**Tuning the volume per atom of SiGe3 (P3m1) by biaxial strain in the (0001) plane**

At which biaxial strain in the (0001) plane does the volume per atom of SiGe3 (P3m1) reach 22.470 Å³, within 0.050 Å³? Calculations with Tersoff in LAMMPS answer the question. Calculations are available only at -1.5, -0.75, 0, +0.75 and +1.5 %.

The first run, at -1.5 %, gives 21.422 Å³. So far the value is too low. It is known that stretching a crystal usually gives it more volume, and this points to 0 % as the next setting. The calculation there gives 21.936 Å³. A linear estimate from the two latest runs gives about +1.56 %. Running at +1.5 %, the closest available setting, yields 22.466 Å³. The result is within the tolerance, and with that the search is complete after three runs.